Using GPAW 26.7.0 with PBE, we search for the pressure that brings the change in volume per atom of Si3P4 (P6_3/m) to −1.4 % within 0.2 %. The accessible settings are restricted to 1, 2, 3 and 4 GPa.

A first calculation at 3 GPa yields −3.6 %. A second point is needed, as the value is too low and its trend unknown. At 2 GPa, it is −2.5 %. A linear estimate from the last two runs points to about 1.0 GPa. We run the nearest setting, 1 GPa, and obtain −1.3 %. The result lies within tolerance, so the search stops after three runs.